Locating a given ionisation energy among films that contain zinc

The aim was to find which of 11 films that contain zinc had an ionisation energy of 4.99 eV, within 0.05 eV. The ionisation energy was calculated with LDA in VASP 6.6.1 for one candidate at a time. For each candidate, the mean nearest-neighbour distance obtained in earlier calculations is listed in the table that follows.

```
candidate        crystal structure                     film  mean nearest-neighbour distance (Å)
MgZnO2(010)                     Cm                    8.1 Å                                1.902
ZnCdSb3I(010)                   Cc                   15.0 Å                                2.695
MgZn2SeS2(010)                   –  12 Å, Se at the surface                                2.314
Zn4CdSe5(100)                I-4m2                    8.0 Å                                2.397
CaZn2Sb2(11-20)              P-3m1                    6.6 Å                                2.712
Zn5TeS4(100)                 I-4m2                    7.7 Å                                2.286
Zn2TeSe(11-20)                P3m1                    6.1 Å                                2.419
Mg4ZnO5(001)                  Immm                   14.8 Å                                2.042
ScZnAlO4(11-20)                R3m                    8.0 Å                                1.875
Mg2ZnO3(100)                P2_1/m                    5.1 Å                                1.872
HgZnTe2(11-20)                 R3m                    4.4 Å                                2.589
```

In earlier results for films that contain zinc, crystals whose mean nearest-neighbour distance was larger mostly had a lower ionisation energy. Candidates were chosen with this in mind. The first candidate was Zn5TeS4(100), whose ionisation energy came out as 5.18 eV. As the value exceeded the target, the next candidate was Zn4CdSe5(100), whose mean nearest-neighbour distance was larger at 2.397 Å. The result was 5.76 eV. The outcome for Zn4CdSe5(100) did not follow the rule of thumb, showing that the mean nearest-neighbour distance was only a partial guide, and the search continued. To lower the result, a candidate with a larger mean nearest-neighbour distance was selected, namely CaZn2Sb2(11-20) (2.712 Å). It gave 4.19 eV. A straight line through the last two results put the target at a mean nearest-neighbour distance of about 2.551 Å. Of the candidates left, HgZnTe2(11-20) came nearest, at 2.589 Å, and it gave 5.35 eV. A linear estimate based on the last two results gave a mean nearest-neighbour distance of about 2.627 Å. The candidate ZnCdSb3I(010), with 2.695 Å, was closest and resulted in 4.96 eV. This crystal matched the target of 4.99 eV, and the search ended after five runs.